Using PBE in VASP 6.6.1, we calculate the longitudinal speed of sound of 13 crystals that contain tellurium one at a time until one reaches 2.812 km/s, within 0.090 km/s. We start from the mean atomic mass of the candidates, which is known and listed here.

```
candidate     structure  mean atomic mass (u)
Al2CdTe4         spinel                  96.7
CdHg2Te2Se         P3m1                 141.3
Hg5Te3Se2         I-4m2                 154.4
ZnCd2Te3          I-4m2                 112.2
ZnTe             P6_222                  96.5
K8Te3Se           Pm-3m                  64.5
HfTeO4             Cmmm                  61.7
CdTe        zinc blende                 120.0
Mg2TeSe          P4/mmm                  63.8
CaTiTeO2           P3m1                  49.5
BaZrAg2Te4         Cmm2                 119.3
NiCuTe2           P-3m1                  94.4
MgCd3Te2S2         P3m1                  85.1
```

Earlier results for crystals that contain tellurium show that those with a higher mean atomic mass mostly have a lower longitudinal speed of sound. This trend guides the choice among the candidates.

For HfTeO4, the first candidate, the calculated longitudinal speed of sound is 6.010 km/s. Since the value is too high, we move to a crystal with a higher mean atomic mass, namely Hg5Te3Se2 at 154.4 u. Its result is 2.695 km/s. A linear estimate from the last two results suggests a mean atomic mass near 151.1 u. The closest remaining candidate is CdHg2Te2Se, with 141.3 u, which yields 2.833 km/s. With CdHg2Te2Se at 2.833 km/s, the target is met.